Problem: which of 12 crystals of four elements has an effective electron mass of 0.71 mₑ, within 0.02 mₑ? The effective electron mass is calculated for one candidate at a time with vdW-DF-C09 in SIESTA. Before starting, we collect the minimum direct gap of each candidate from earlier calculations in a table.

```json
[
  {"candidate": "NaTi2BiO6 (P4/mmm)", "minimum direct gap (eV)": 2.325},
  {"candidate": "Ba2ZrPbO6 (P4/mmm)", "minimum direct gap (eV)": 1.400},
  {"candidate": "Li2TaSbO6 (R3)", "minimum direct gap (eV)": 2.981},
  {"candidate": "Li2TaSbO6 (R-3)", "minimum direct gap (eV)": 2.940},
  {"candidate": "SrTi2SnO6 (P4/mmm)", "minimum direct gap (eV)": 1.695},
  {"candidate": "Al3B3P2N4 (Cm)", "minimum direct gap (eV)": 1.597},
  {"candidate": "Na2NbSbO6 (R-3)", "minimum direct gap (eV)": 2.369},
  {"candidate": "Ba2ZrSnO6 (P4/mmm)", "minimum direct gap (eV)": 2.165},
  {"candidate": "ZnHgSeS (P3m1)", "minimum direct gap (eV)": 0.511},
  {"candidate": "Sc2GeSb2Se7 (P-3m1)", "minimum direct gap (eV)": 0.499},
  {"candidate": "GeBi2Te2Se2 (R3m)", "minimum direct gap (eV)": 0.538},
  {"candidate": "Sr2TiSnO6 (P4/mmm)", "minimum direct gap (eV)": 2.357}
]
```

Earlier results for crystals of four elements show that those with a larger minimum direct gap mostly have a larger effective electron mass. This guides the choice of the next candidate.

1. For Na2NbSbO6, the first candidate, the result is 0.48 mₑ.
2. To bring the value up, the next candidate has a larger minimum direct gap: Li2TaSbO6 (R3) (2.981 eV). It returns 0.70 mₑ.

Here we have found the crystal in question, and no further run is needed.